The aim was to find which of 10 crystals that contain tin had a volume per atom of 31.52 Å³, within 0.60 Å³. The volume per atom was calculated with rVV10 in the unnamed code, one candidate at a time.

The known values of mean atomic mass for the candidates were:

| candidate | structure | mean atomic mass (u) |
|---|---|---|
| SnPbO2 | Cm | 89.48 |
| HfSnTe2Se2 | P3m1 | 118.39 |
| ReSnSeS3 | P3m1 | 80.01 |
| SnPbTeC | R3m | 116.38 |
| TiSi3SnC3 | P3m1 | 35.86 |
| Cu3Sn5O8 | P4mm | 57.01 |
| Si3GeSnC3 | P3m1 | 38.95 |
| MgSnS2 | P4/mmm | 51.78 |
| Sn4Te2SeS | Pm | 105.13 |
| Ge6Sn2TeSe6S | Cm | 81.67 |

The choice of candidates followed earlier results for crystals that contain tin, in which a higher mean atomic mass mostly came with a larger volume per atom.

First, Ge6Sn2TeSe6S was calculated, giving 26.39 Å³.

This was too low, so a crystal with a higher mean atomic mass came next: Sn4Te2SeS, with 105.13 u. It gave 31.22 Å³.

This crystal met the tolerance, and the search stopped after two runs.